Here we search for the number of layers that gives SnSe2 (P6_3mc) a band gap of 0.8 eV, within 0.1 eV. Each run is a calculation with PBE+D3(BJ) in VASP 6.6.1. Only the settings 1, 2, 3 and 5 layers can be used for the runs, so we have to pick from this list.

For a start, we try 3 layers, which gives 0.5 eV. Since the value is too low and we do not yet know which way to go, we add a run at 2 layers, which gives 0.6 eV. That was the right direction, but we are still short of the target. Going on to 1 layer gives 0.8 eV. We have hit the target of 0.8 eV closely enough, so no more runs are needed. In total the search took three runs.